The aim here is to find the strain along [010] under uniaxial stress at which Ru2SiGe (P2_1) has a volume per atom of 13.934 Å³, to within 0.006 Å³, using PBE in GPAW 26.7.0. The calculations are limited to a fixed set of settings, namely -1.6, -0.8, 0, +0.8 and +1.6 %.

The first run, at 0 %, gives 13.961 Å³.

It is well established that stretching a crystal usually gives it more volume. With the current value too high, the sensible next choice is -0.8 %, and it yields 13.932 Å³. The result falls within the tolerance, which completes the search in two runs.